The aim is to find the share of Te replaced by S at which the Young's modulus of ZnHg2Te3 (Imm2) reaches 48 GPa, within 1 GPa, using PBE calculations in the unnamed code. For now, the runs are limited to the settings 0, 33.3, 66.7 and 100 %.

Starting at 0 %, the calculation gives 40 GPa.

Too low at the extreme setting means the remaining settings are all on one side. The next run uses 66.7 % and returns 48 GPa. The search is complete after two runs, since the value meets the tolerance.